Which of 10 crystals that contain zirconium has a density of states near the Fermi level of 0.89 states/eV per atom, within 0.03 states/eV per atom? To find out, I calculated the density of states near the Fermi level with PBE in CP2K for one candidate after another. Earlier calculations give the mean nearest-neighbour distance for all candidates. I list them below.

```
candidate  structure  mean nearest-neighbour distance (Å)
ZrTiNiSi3       Amm2                                2.551
Zr2InS3        P-3m1                                2.730
Zr2Nb4C3       P-3m1                                2.219
Zr2HfNbN4      P-6m2                                2.255
Zr2Ni         I4/mcm                                2.713
ZrHfN2          C2/m                                2.270
Sc2Zr3Al3       Amm2                                2.985
ZrPbAsN         P3m1                                2.489
ZrNbCN          P3m1                                2.255
Zr4Hf3In        Pmm2                                3.144
```

For crystals that contain zirconium, the earlier data suggest a pattern: the mean nearest-neighbour distance and the density of states near the Fermi level mostly rise together. So when I needed a higher density of states near the Fermi level, I looked at candidates with a larger mean nearest-neighbour distance. For the first candidate, ZrPbAsN, I obtained 0.43 states/eV per atom. The result was below the target, so the next run was Zr4Hf3In, with its larger mean nearest-neighbour distance of 3.144 Å. It gave 0.91 states/eV per atom. This crystal is the one I was looking for, so the search ends here.